Determining the pressure that yields a target lattice parameter a in Al3As2P (Imm2)

At which pressure does the lattice parameter a of Al3As2P (Imm2) come to 3.943 Å, within a tolerance of 0.004 Å? Calculations with PBEsol, carried out in VASP, are used to answer this. Runs were possible at 0, 1.5, 3 and 6 GPa only, and the discussion below is confined to these settings.

As a starting point, the calculation at 0 GPa gives 3.969 Å. At 1.5 GPa, the calculation gives 3.945 Å. This setting was selected because the preceding value was too high and because pressure usually shortens the lattice parameters. As this value is within the tolerance of the target, the search is concluded, having required two runs in total.